# A search among films that contain tungsten for a prescribed surface energy

Which of 11 films that contain tungsten has a surface energy of 1.19 J/m², within 0.07 J/m²? To answer this, the surface energy is calculated candidate by candidate at the PBE level using VASP.

The candidates are listed below together with their mean nearest-neighbour distance, as obtained in earlier calculations.

```
candidate	crystal structure	film	mean nearest-neighbour distance (Å)
Zr3Ru2WSi3(010)	Amm2	17.8 Å	2.58
Nb3W(110)	Fm-3m	9.2 Å	2.74
W3Mo2Si10(001)	Fmmm	11.4 Å	2.55
W3Si5Ge(010)	Fmm2	6.9 Å	2.53
WSi2(001)	I4/mmm	11.7 Å	2.57
TiWO4(100)	Imm2	6.0 Å	1.86
NbW2(001)	I4/mmm	14.5 Å	2.72
ZnWO4(001)	P2/c	10.0 Å	1.84
ZrHfWN3(010)	Imm2	6.7 Å	2.17
NbWO4(010)	Cmmm	10.7 Å	1.98
TiNi4W(100)	C2/m	3.9 Å	2.58
```

Previous results for films that contain tungsten reveal a positive correlation: those with a larger mean nearest-neighbour distance mostly exhibit a higher surface energy. This informs the order of evaluation. For the first candidate, W3Mo2Si10(001), the calculated surface energy is 2.29 J/m². With the value too high, a smaller mean nearest-neighbour distance is sought, and ZrHfWN3(010) (2.17 Å) is selected. It returns 1.41 J/m². From a linear estimate through the last two points, the target should lie at a mean nearest-neighbour distance of approximately 2.08 Å. We therefore calculate NbWO4(010) (1.98 Å), the nearest remaining candidate, obtaining 1.15 J/m². The target is reproduced within the tolerance, and this crystal is accordingly selected.